Which of 10 crystals that contain gallium has an effective electron mass of 0.157 mₑ, within 0.006 mₑ? The effective electron mass is calculated for one candidate at a time with PBE+D4 in VASP 6.6.1. Earlier calculations provide the minimum direct gap for every candidate, as shown below.

| candidate | structure | minimum direct gap (eV) |
|---|---|---|
| AlGaIn2O6 | P-6m2 | 2.088 |
| Ga3InTe2Se2 | P3m1 | 0.346 |
| GaP | wurtzite | 1.404 |
| AlGaIn2S6 | P-6m2 | 0.420 |
| GaInS2 | R3m | 0.925 |
| GaInSe3 | R3m | 0.412 |
| Ga3InSe2S2 | P3m1 | 0.939 |
| Al2Ga2AsP3 | Fmm2 | 1.595 |
| Ga3InS4 | P3m1 | 1.278 |
| Ga3InSe4 | P3m1 | 0.603 |

Earlier results for crystals that contain gallium show that those with a larger minimum direct gap mostly have a larger effective electron mass, which guides the choice of candidates.

Starting with Ga3InS4, the result is 0.182 mₑ. The value is too high. GaInS2 is calculated next, because its minimum direct gap of 0.925 eV is smaller. The result is 0.160 mₑ. The search ends here, as this crystal fulfils the requirement.